**Screening crystals of space group P3m1 for a set value of degree of spin polarisation near the Fermi level**

The goal is a crystal with a degree of spin polarisation near the Fermi level of 74 %, within 2 %, from among 11 crystals of space group P3m1. Each candidate is computed separately using r2SCAN+rVV10 in VASP 6.6.1. All structures had been relaxed with PBEsol before these calculations. The candidates and their known mean atomic masses are listed here.

```
candidate	mean atomic mass (u)
MnFe2PtGe2	84.49
FeCo	57.39
MnWAsP	86.17
FeCoNi	57.82
MgCuO2	29.96
CoNiPt	104.24
MnMoAsP	64.20
Co5Ni4Pd	63.59
CoIrMo2	110.76
Mn2AsCl	55.06
CrMoN2	43.99
```

The choice is guided by earlier results for crystals of space group P3m1. In these, a higher mean atomic mass mostly accompanies a lower degree of spin polarisation near the Fermi level. The first candidate is CrMoN2. Its degree of spin polarisation near the Fermi level comes out as 36 %. This is too low, so a crystal with a lower mean atomic mass is next: MgCuO2, with 29.96 u. It gives 73 %. This crystal is the one sought, and the search ends.